Among 11 crystals of 5 elements, we look for one whose effective hole mass is 0.70 mₑ, to within 0.07 mₑ. Each candidate is calculated separately with PBE, using VASP. The crystal structures were not relaxed with the same method. That step had already been done with PBEsol.

From earlier calculations, the band gap of each candidate is already known. The values are listed below.

| candidate | structure | band gap (eV) |
|---|---|---|
| HfTiSiSnO8 | I-4m2 | 2.651 |
| Zn3Cd3Te2Se3S | Cm | 0.959 |
| Ba2Sr3Ta2Nb2O15 | P3m1 | 3.186 |
| YSc3GaInN6 | Cm | 1.123 |
| CsRbScTlCl6 | F-43m | 3.281 |
| ZrZn2Cu4GeS8 | Amm2 | 0.569 |
| ScInSiGeO7 | P1 | 3.429 |
| Mg2Ag4SiGeTe8 | C2 | 0.423 |
| YScTaNbO8 | P2 | 3.688 |
| Y2Sc4GaInN8 | Fmm2 | 0.700 |
| Al4GaIn2BN8 | Cm | 1.960 |

The choice is guided by what earlier results show for crystals of 5 elements. Within this group, a larger band gap mostly comes with a larger effective hole mass.

We start the search with HfTiSiSnO8 and obtain 1.46 mₑ.

We are above the target, and a crystal with a smaller band gap comes next: YSc3GaInN6, at 1.123 eV. Its result is 0.61 mₑ.

The result is below the target. We therefore choose a candidate with a larger band gap, namely Al4GaIn2BN8 at 1.960 eV, and obtain 0.74 mₑ.

This crystal is the one we were looking for, so the search ends here.